For Ru6SiGe2 (P-6), the question is which biaxial strain in the (0001) plane brings the strain normal to the plane to 0.543 %, within 0.100 %. Runs with PET-OMAD-S in UPET settle it. Only a discrete set of settings can be examined here, namely -1, -0.5, +0.5 and +1 %.

The search starts at +1 %, where the calculation gives -1.072 %. It helps here to recall that a crystal that is stretched in a plane usually gets thinner across it. The value obtained so far is too low, so the next run uses +0.5 %, on the side this indicates, and yields -0.518 %.

A straight line through the last two runs reaches the target at about -0.46 %. The nearest setting available is -0.5 %, which gives 0.509 %. The target of 0.543 % is thus met within the tolerance, and the search ends.

All runs discussed so far are collected in the following table, in the order in which they were carried out.

| strain (%) | normal strain (%) |
|---|---|
| 1 | -1.072 |
| 0.5 | -0.518 |
| -0.5 | 0.509 |